Question: at which pressure does the lattice parameter c of CrCoBr4 (Cmmm) come to 3.751 Å, within 0.005 Å? I answer it with PBEsol calculations in VASP 6.6.1. I can only run the calculation at 0, 2, 4 and 6 GPa.

Starting point 0 GPa. Result: 3.784 Å.

So far the result is too high. I know that pressure usually shortens the lattice parameters. That points to 2 GPa, and there I got 3.753 Å. That meets the target: 2 GPa, with 3.753 Å.